**Picking one of the films that contain bismuth by its ionisation energy**

Question: which of 11 films that contain bismuth reaches an ionisation energy of 5.93 eV, within 0.06 eV? Candidates are taken one by one and calculated with PBEsol in the unnamed code. For each candidate, the band gap is already available from earlier work. The table lists them.

| candidate | crystal structure | film | band gap (eV) |
|---|---|---|---|
| LaBiO4(001) | C2/c | 8.3 Å | 0.72 |
| Bi2Sb2Te5S(010) | Cm | 4.3 Å | 1.26 |
| Ga3Bi2P(100) | Imm2 | 4.2 Å | 0.97 |
| AlBiO3(11-20) | R3c | 10.7 Å | 2.20 |
| BiVO4(101) | I4_1/a | 9.3 Å | 2.48 |
| Pb2Bi2Te5(010) | Cm | 6.3 Å | 1.07 |
| In2Ag3BiO6(010) | C2/m | 15.3 Å | 1.52 |
| La5Bi5S2O18(001) | – | 10 Å, S at the surface | 0.30 |
| AlGa4Bi5(100) | Imm2 | 4.5 Å | 0.67 |
| Sc2Tl5Bi3Te10(11-20) | – | 11 Å, Sc at the surface | 0.49 |
| BaSrBiCl(110) | P4/mmm | 6.6 Å | 0.63 |

Among films that contain bismuth, a larger band gap has mostly gone with a higher ionisation energy in earlier results. The search uses this to pick candidates.

First calculated: Sc2Tl5Bi3Te10(11-20), giving 4.60 eV. That is below the target, so the next candidate has a larger band gap: In2Ag3BiO6(010), at 1.52 eV. It gives 5.09 eV. The value falls short, so the next choice is AlBiO3(11-20), with a larger band gap of 2.20 eV. It comes out at 5.93 eV. This crystal is the one that was looked for, so the search stops here.